## A target longitudinal speed of sound among crystals of space group R-3m that contain molybdenum

The question is which of 14 crystals of space group R-3m that contain molybdenum has a longitudinal speed of sound of 5.217 km/s, to within 0.100 km/s. Candidates are calculated one after the other with MACE-MPA-0 in MACE. The candidates and their known mean atomic masses are listed below.

\begin{tabular}{lr}
\hline
candidate & mean atomic mass (u) \\
\hline
CrMoN2 & 44 \\
In2Fe3Mo3 & 86 \\
TiMoN2 & 43 \\
Mo3Sb2 & 106 \\
Al4NiRhMo2 & 58 \\
AgMo & 102 \\
VMoN2 & 44 \\
Ga2Fe3Mo3 & 74 \\
Zn12WMo & 76 \\
Zr2TiMo2N5 & 49 \\
Ta4CoRuMo2 & 134 \\
MoSiN2 & 38 \\
Cr4MoN5 & 37 \\
TiCo4Mo & 63 \\
\hline
\end{tabular}

Among crystals of space group R-3m that contain molybdenum, a higher mean atomic mass mostly goes with a smaller value of the longitudinal speed of sound, according to earlier results. The search uses this relation. The first candidate is Al4NiRhMo2. Its longitudinal speed of sound comes out as 5.967 km/s. The result is above the target. Moving to a higher mean atomic mass leads to Zn12WMo, whose mean atomic mass is 76 u. The calculation gives 5.243 km/s. This crystal is therefore the one sought, and the search ends.